We want to find the biaxial strain in the (0001) plane at which InCuO2 (P6_3/mmc) has a minimum direct gap of 0.572 eV, with a tolerance of 0.006 eV. To do this, we run PBE calculations in the unnamed code at several settings. The available settings are 0, +1.2, +2.4 and +3.6 %. Any answer therefore has to be one of these values.

To start, we try 0 %, which gives 0.589 eV. We started at the edge of the range of settings. That result was too high, which left only the settings on one side as candidates. Of these, +1.2 % came next, with a result of 0.560 eV. Here the search stops without success. Settings 0 % and +1.2 % sit next to each other, and their results fall on either side of 0.572 eV, but neither is close enough. The nearer one is +1.2 %, which gave 0.560 eV. Drawing a straight line between the two results puts the target at roughly +0.7 %.